Locating the pressure that yields the required band gap in TiSiO4 (F-43m)

Runs with WC in ABINIT 10.8.3 are used to determine the pressure at which TiSiO4 (F-43m) has a band gap of 4.325 eV, within 0.010 eV. Results can only be obtained for 0, 2, 4 and 6 GPa.

The search begins at 2 GPa, which gives 4.242 eV. Too low, but with only one point the direction is unclear. A second run at 0 GPa gives 4.148 eV. On a linear estimate from the two latest runs, the target lies near 3.8 GPa. The nearest setting is 4 GPa, giving 4.329 eV. As this is within the tolerance around the target, the search ends.